This search runs through 9 crystals of four elements one at a time, calculating the volume per atom with PET-OMAD-S in UPET 0.3.1, until one gives 24.0 Å³ within 0.5 Å³.

The candidates and their known mean atomic masses:

| candidate | structure | mean atomic mass (u) |
|---|---|---|
| Si3Ge2SnC2 | Amm2 | 46.53 |
| CaHfO2F2 | R3m | 48.09 |
| AlGa2InAs4 | R3m | 72.62 |
| Mg2ZnGe3S6 | P2/m | 43.69 |
| CaLiAlF6 | P312 | 20.89 |
| SnPbSeS | P2/m | 109.24 |
| AlGa3B2N6 | Cm | 28.48 |
| Sr6CSN2 | P4/mmm | 59.78 |
| Al2Ga4P3N3 | P3m1 | 38.98 |

The choice of the next candidate follows a trend from earlier results for crystals of four elements: where the mean atomic mass is higher, the volume per atom is mostly larger as well. First, CaLiAlF6 is calculated. Result: 11.6 Å³. The result falls short of the target. Next comes AlGa2InAs4, whose mean atomic mass is higher at 72.62 u. Result: 24.1 Å³. The search ends with this crystal.